### Selecting from crystals that contain selenium by effective hole mass

The target is an effective hole mass of 0.10 mₑ, within 0.02 mₑ. The candidates are 11 crystals that contain selenium. Each is calculated in turn with PBEsol in GPAW 26.7.0. The table gives the minimum direct gap for each candidate. These values come from earlier calculations.

| candidate | minimum direct gap (eV) |
|---|---|
| Al2SeS (Pmn2_1) | 1.78 |
| Cs2SiSe3 (C2/m) | 2.24 |
| BaBeSe2 (P3m1) | 1.53 |
| Tl3SeO4F (I4/mcm) | 2.67 |
| ZnBeSe2 (R3m) | 2.24 |
| LuBSe3 (R-3c) | 1.87 |
| La2Se2S (P-6m2) | 1.45 |
| CdPb3Te3Se (Amm2) | 0.51 |
| Zn2SeS (R3m) | 1.43 |
| CaY2Se4 (spinel) | 2.04 |
| CaScBiTe2Se2 (P2/m) | 0.80 |

Earlier results for crystals that contain selenium show a pattern. Those with a larger minimum direct gap mostly have a larger effective hole mass. This guides the choice.

1. The search begins with Tl3SeO4F. It gives 0.83 mₑ.
2. Too high. The next candidate needs a smaller minimum direct gap. We take Zn2SeS, at 1.43 eV. The result is 0.28 mₑ.
3. A straight line through the last two results puts the target at a minimum direct gap of about 1.02 eV. Among those left, CaScBiTe2Se2 comes nearest, at 0.80 eV. It gives 0.38 mₑ.
4. This result of CaScBiTe2Se2 runs against the guide. So the minimum direct gap is not the only thing that counts. We go on with the search. Because the result is too high, we move to a smaller minimum direct gap and choose CdPb3Te3Se (0.51 eV). Its result is 0.09 mₑ.

This matches the target of 0.10 mₑ. The crystal sought is found after four runs.